### A crystal with a chosen band gap, picked from sheets that contain scandium

Target: a band gap of 0.23 eV, within 0.04 eV. Candidates: 11 sheets that contain scandium. Each is calculated in turn with PBEsol in the unnamed code. The mean nearest-neighbour distance of each candidate is known from earlier calculations. The table lists them.

\begin{tabular}{lr}
\hline
candidate & mean nearest-neighbour distance (Å) \\
\hline
Sc2P2Te2SeS3 & 2.3748 \\
ScAsTeSe2 & 2.7160 \\
Sc2As2Te2SeS3 & 2.5016 \\
Sc2SbAsTe3Se3 & 2.7067 \\
Sc2Sb2TeSe4S & 2.6874 \\
Sc2In2Te2SeS3 & 2.6202 \\
ScBiSb2S6 & 2.5932 \\
ScTe3 & 2.8212 \\
ScSb3Te5Se & 2.8737 \\
Sc2Sb2Te2SeS3 & 2.6643 \\
Sc3AsTe5Se & 2.7500 \\
\hline
\end{tabular}

For sheets that contain scandium, earlier results indicate that the band gap is mostly smaller where the mean nearest-neighbour distance is larger. The search uses this to decide which candidate to try.

Run 1 is ScBiSb2S6. Its band gap comes out as 0.92 eV. Too high, so the search moves to a larger mean nearest-neighbour distance. ScTe3 has 2.8212 Å and gives 0.00 eV. The last two results, joined by a straight line, point to a mean nearest-neighbour distance of about 2.7642 Å. Sc3AsTe5Se, at 2.7500 Å, is the closest left. It gives 0.19 eV. This is the one that was looked for, with the target of 0.23 eV met.